The target is a band gap of 0.628 eV, within 0.100 eV. The candidates are 10 crystals that contain zinc. One candidate at a time is calculated with PBE+D3 in GPAW 26.7.0. The structures used here come from an earlier relaxation with PBE.

The following table lists each candidate with its mean atomic mass.

| candidate | structure | mean atomic mass (u) |
|---|---|---|
| MgZnCdS2O | Cmc2_1 | 47.0 |
| Zn2HgSn3P6 | P-4m2 | 72.8 |
| ZnGeO3 | C2/c | 37.2 |
| ZnCuS2 | Pmc2_1 | 48.3 |
| ZnAg | CsCl type | 86.6 |
| ZnIn2SnO6 | P-6m2 | 51.0 |
| ZnSe | wurtzite | 72.2 |
| Zn4Te2SeS | Pm | 78.5 |
| Mg5ZnO6 | P31m | 23.6 |
| Mg2ZnO3 | C2/m | 27.0 |

The choice of candidate follows a rule for crystals that contain zinc. In earlier results, a higher mean atomic mass mostly came with a smaller band gap.

The first candidate is ZnCuS2. Its band gap comes out as 0.000 eV. A result that is too low calls for a lower mean atomic mass. The candidate Mg2ZnO3 has 27.0 u. It yields 2.880 eV. If the last two results are joined by a straight line, the target corresponds to a mean atomic mass of roughly 43.7 u. Among those not yet calculated, MgZnCdS2O (47.0 u) is nearest, and the result is 1.141 eV. The search ends without a match. The results so far and the rule that guided the search place the wanted mean atomic mass between 47.0 u and 48.3 u. No untried candidate has a mean atomic mass in that range. The closest result was that of MgZnCdS2O, at 1.141 eV.